## Finding the right density among crystals that contain oxygen

Goal: find which of 12 crystals that contain oxygen has a density of 5.97 g/cm³, within 0.20 g/cm³. We calculate the density one candidate at a time with PBE+U in SIESTA.

The mean atomic mass of each candidate is already known:

| candidate | structure | mean atomic mass (u) |
|---|---|---|
| Ti2SnPb3O9 | P4/mmm | 65.34 |
| SrCaTi2O6 | Pmm2 | 31.94 |
| Mg2TiO4 | spinel | 22.92 |
| Ti2GeO6 | C222 | 29.37 |
| InAgW2O8 | P2 | 59.86 |
| K2NiO2 | I4/mmm | 33.78 |
| ZrO2 | P4_2/nmc | 41.07 |
| Sr2ZrHfO6 | I4/m | 54.09 |
| Mg2TiGeO6 | R3 | 26.51 |
| MnSO4 | Cmcm | 25.17 |
| Sr3Ti2SnO9 | P4/mmm | 41.42 |
| K2TaSbO6 | Fm-3m | 47.69 |

Among crystals that contain oxygen, a higher mean atomic mass mostly goes with a higher density in earlier results. We use that to guide the choice.

Sr3Ti2SnO9 goes first and gives 5.29 g/cm³.

Too low, so we chose K2TaSbO6, with a higher mean atomic mass of 47.69 u. It gives 6.01 g/cm³.

This is the crystal we were looking for, found after two runs.